**Search for a given elastic constant C12 in crystals of three elements**

Aim: among 17 crystals of three elements, find one with an elastic constant C12 of 125.95 GPa, within 6.00 GPa. Candidates are calculated one by one with PET-OMat-S in UPET.

The volume per atom of every candidate is known from earlier calculations and listed below.

\begin{tabular}{lr}
\hline
candidate & volume per atom (Å³) \\
\hline
CoCu2Ag3 (P4mm) & 14.7 \\
ZrV2C3 (I4/mmm) & 10.5 \\
TiW5N6 (P-31m) & 10.1 \\
HfTa2N3 (P-6m2) & 11.3 \\
RbTl6Au4 (P-6m2) & 27.9 \\
HfTiGe2 (R-3m) & 18.8 \\
TiNb3Co8 (P3m1) & 12.6 \\
Al5Co3Ir2 (P-6m2) & 14.1 \\
Sc2BiP (P6\_3/mmc) & 22.5 \\
CdCo2O3 (I-4m2) & 13.7 \\
Fe2SbBr (R-3m) & 20.3 \\
Ni5Pt3Si4 (P3m1) & 12.8 \\
NaLi2As (Heusler) & 16.6 \\
VSi5C6 (P3m1) & 10.7 \\
Al3CoCu2 (P4/mmm) & 12.7 \\
Ti2BrN (P-6m2) & 13.7 \\
AlNiO3 (R-3) & 9.3 \\
\hline
\end{tabular}

For crystals of three elements, earlier results suggest that the elastic constant C12 is mostly lower where the volume per atom is larger, so the choice follows the volume per atom.

First up is Ti2BrN, at 64.27 GPa. The result is too low. Next comes TiW5N6, whose volume per atom is smaller (10.1 Å³). It gives 255.71 GPa. The linear estimate from the last two results is a volume per atom of about 12.5 Å³. The closest remaining candidate is TiNb3Co8, at 12.6 Å³: 129.88 GPa. That matches the target of 125.95 GPa, so this is the crystal sought, found after three runs.